# Searching crystals of three elements for a chosen minimum direct gap

Among 14 crystals of three elements, one with a minimum direct gap of 3.077 eV within 0.200 eV is the goal. We compute the minimum direct gap candidate by candidate with PBE+U in SIESTA. We take the geometries from an earlier relaxation with PBE. The table below lists the mean atomic mass of each candidate, which is already known.

| candidate | structure | mean atomic mass (u) |
|---|---|---|
| SrTiO3 | I4/mcm | 37 |
| MnIn2O4 | spinel | 50 |
| NaCuO2 | C2/m | 30 |
| TiZnO3 | Pna2_1 | 32 |
| TiMnO3 | R-3 | 30 |
| GeSnO4 | Pmn2_1 | 43 |
| TiGe2O6 | C2 | 32 |
| HfTiO4 | I-4m2 | 48 |
| HfSiO4 | Fmmm | 45 |
| ZrSi2O6 | C222 | 27 |
| NaCu7O4 | C2/m | 44 |
| Hf2TiO6 | Immm | 56 |
| Si2SnO6 | C2 | 30 |
| MgCO3 | R-3c | 17 |

The search draws on a trend among crystals of three elements: in earlier results, those with a higher mean atomic mass mostly show a smaller minimum direct gap.

The search starts with MnIn2O4, whose minimum direct gap comes out at 0.995 eV.

Too low, so we pick a crystal with a lower mean atomic mass. The choice is SrTiO3, at 37 u, which gives 2.249 eV.

A straight line through the last two results puts the target at a mean atomic mass of about 28 u. Of the candidates left, ZrSi2O6 comes nearest with 27 u, and it gives 5.234 eV.

Too high, so we pick a crystal with a higher mean atomic mass. The choice is TiZnO3, at 32 u, which gives 3.201 eV.

This crystal is the one the search looks for, so the search ends.